Question: at which shear strain between [001] and [110] does the band gap of MgO (rock salt) reach 4.37 eV, within 0.01 eV? Answered by calculations with PBEsol in SIESTA 5.4.2. Settings that can be run are limited to 0, +1.5, +3 and +4.5 %.

First run at 0 %: 4.43 eV. The starting setting was the end of the available range, and its value was too high. The search can move in one direction only. Next: +1.5 %, giving 4.37 eV. That meets the target 4.37 eV within tolerance. Search stopped after two runs.